We want to find the pressure at which Zn3TeC (Pmmm) has a lattice parameter a of 3.307 Å, within 0.010 Å. The runs are done with LDA in GPAW. Keep in mind that calculations are available only at 0, 4, 8 and 16 GPa, so the answer has to be one of these settings.

Starting at 0 GPa, we find 3.339 Å. So far the result is too high. Recall that pressure usually shortens the lattice parameters. Following that, we try 8 GPa next and obtain 3.228 Å. Fitting a straight line to the last two results suggests 2.3 GPa. Rounding to the nearest available setting, we run 4 GPa and get 3.279 Å. We have run out of settings. The results for 0 GPa and 4 GPa, two neighbours in the list, bracket the target of 3.307 Å, but each misses it by more than the tolerance allows. The nearer one is 4 GPa with 3.279 Å. Linear interpolation between the two suggests a value of about 2.1 GPa would hit the target.

To close, the table shows all runs in the order in which they were made.

| pressure (GPa) | a (Å) |
|---|---|
| 0 | 3.339 |
| 8 | 3.228 |
| 4 | 3.279 |